Which of 11 crystals of space group R32 has a formation energy of -2.9073 eV/atom, within 0.0900 eV/atom? To find out, we calculate the formation energy of one candidate after another with PBE in Quantum ESPRESSO 7.5.

For each candidate, the mean nearest-neighbour distance is already known from previous calculations. The values are:

| candidate | mean nearest-neighbour distance (Å) |
|---|---|
| Ti3S2 | 2.41 |
| ScGaO3 | 2.01 |
| SrSc2ZrO6 | 2.05 |
| ScInO3 | 2.11 |
| LaGa2BiO6 | 2.08 |
| BaSc2B2O7 | 1.62 |
| LaSn2PbO6 | 2.22 |
| SiO2 | 1.63 |
| ScAlO3 | 1.97 |
| Ta3Nb3Sb2 | 2.72 |
| LaSc2BiO6 | 2.15 |

The choice of candidates is guided by earlier results for crystals of space group R32, in which a larger mean nearest-neighbour distance mostly came with a higher formation energy.

The search begins with ScGaO3. Its calculated formation energy is -2.5996 eV/atom.

To bring the value down, we go to a smaller mean nearest-neighbour distance. The candidate SiO2, at 1.63 Å, gives -2.7451 eV/atom.

The result lies above the target. We therefore move to a smaller mean nearest-neighbour distance and calculate BaSc2B2O7 (1.62 Å), which yields -2.9705 eV/atom.

This is the crystal that was looked for, so the search ends here.